## Finding a crystal of a chosen band gap among crystals that contain tellurium

Which of 12 crystals that contain tellurium has a band gap of 1.286 eV, within 0.100 eV? Candidates are calculated one after another with DD-r2SCANH, run in VASP. Structures were relaxed beforehand with HSE06, not with the method used here. Known in advance for all candidates is the mean atomic mass, given in the following table.

| candidate | mean atomic mass (u) |
|---|---|
| GaBiTeO6 (P312) | 55.8 |
| Zn6TeS5 (P31m) | 56.7 |
| ZnTe (P6_422) | 96.5 |
| Ag3Te2C3SN3 (Cm) | 57.4 |
| Al2CuAsTe2 (I-4m2) | 74.6 |
| HgTe (P3_221) | 164.1 |
| AlAgTe2 (I-42d) | 97.5 |
| AgTeCN (R3m) | 65.4 |
| TeO2 (P4_12_12) | 53.2 |
| Ag3TeC3S2N3 (Cm) | 49.4 |
| Zn6Te5S (P31m) | 88.5 |
| PbTe (rock salt) | 167.4 |

The choice was guided by earlier results for crystals that contain tellurium: where the mean atomic mass is higher, the band gap is mostly smaller. For AlAgTe2, taken first, the band gap is 2.267 eV. Above target, so the next candidate has a higher mean atomic mass: HgTe at 164.1 u, giving 1.401 eV. The value lies above the target. A higher mean atomic mass is therefore sought, and PbTe, at 167.4 u, gives 1.219 eV. The crystal sought has been found.